At which biaxial strain in the (10-10) plane does the volume per atom of Cu7Ag (P-6m2) equal 12.11 Å³, within 0.02 Å³? Calculations with r2SCAN in VASP 6.6.1 settle it. Only -1.5, -0.75, 0, +0.75 and +1.5 % can be used. Other settings are not available for runs.

First run: at -0.75 %, the value is 12.20 Å³.

So far the result is too high. Since stretching a crystal usually gives it more volume, the search moves to -1.5 %. That run gives 12.12 Å³.

This lies within the tolerance. The search took two runs.